How the pressure sets the change in volume per atom of Cu2Ag3AuSn2 (Amm2)

The task: find the pressure at which Cu2Ag3AuSn2 (Amm2) has a change in volume per atom of -7.145 %, give or take 0.400 %. Calculations with PBEsol, run in VASP, will answer it. For this question, the allowed settings are 5, 10, 15 and 20 GPa. A run at any other setting is not possible.

To begin, a run at 20 GPa yields -11.968 %. Because we started at an extreme setting and the result was too low, there is only one direction left to go. Next comes 15 GPa, which gives -9.762 %.

A straight line through the last two runs reaches the target at about 9.1 GPa. The nearest available setting is 10 GPa, which gives -7.165 %. We are now within the tolerance, which ends the search after three runs.